## Candidates among crystals that contain bismuth for a specified band gap

This brief looks among 14 crystals that contain bismuth for one with a band gap of 2.24 eV, with a tolerance of 0.10 eV. Runs use HSE06@PBE in GPAW, one candidate at a time. Structures had been relaxed with PBE prior to these runs.

For guidance, here is the mean atomic mass of each candidate, known beforehand.

```
candidate           mean atomic mass (u)
GaIn2BiS6 (R3)                      70.1
Al3BiO6 (R3)                        38.6
Cs4NbBiCl12 (R-3m)                  69.9
TaBiO4 (I4_1/amd)                   75.7
NaBiO2 (R-3m)                       66.0
K4AgAuBiSb (Cm)                     99.0
Cs2NaBiF6 (Fm-3m)                   61.2
K2BiSbO6 (R3)                       50.5
NbBiO4 (Pnna)                       61.0
LaBiS3 (P3m1)                       88.8
Sr2NbBiO6 (Pmm2)                    57.3
Cs2LiBi (Cmcm)                     120.4
KBiO3 (R-3)                         59.2
RbBiSe2 (R-3m)                     113.1
```

I rely on a trend from earlier results for crystals that contain bismuth: those whose mean atomic mass is higher mostly have a band gap that is smaller.

1. First, Cs2NaBiF6: 6.46 eV.
2. The result is above the target. Next is Cs2LiBi, whose mean atomic mass is higher at 120.4 u. It gives 1.04 eV.
3. The linear estimate from the last two runs is a mean atomic mass near 107.3 u. The closest remaining candidate is RbBiSe2, at 113.1 u. It gives 1.63 eV.
4. Drawing a straight line through the last two points, I expect the target at a mean atomic mass of roughly 105.6 u. I pick K4AgAuBiSb (99.0 u) and get 1.56 eV.
5. For K4AgAuBiSb, the value went the wrong way, which shows that the mean atomic mass is only part of the picture. Since the value falls short, I move to a lower mean atomic mass and choose LaBiS3 (88.8 u). The result is 2.28 eV.

That puts it within the tolerance of the target, so this is the crystal sought, found after five runs.